Finding the pressure that gives KAg2PS4 (I-42m) a chosen volume per atom

I tried to determine the pressure at which KAg2PS4 (I-42m) reaches a volume per atom of 20.1 Å³, allowing a deviation of 0.1 Å³. All runs were done with PBEsol in ABINIT 10.8.3. The settings available to me were 0, 2, 4 and 6 GPa, and no others.

At 0 GPa, where I began, the value came out as 22.0 Å³. The value so far was too high. Since pressure lowers the volume per atom, I moved to 4 GPa, which gave 20.1 Å³. That is close enough to the target of 20.1 Å³, and the search ended after two runs.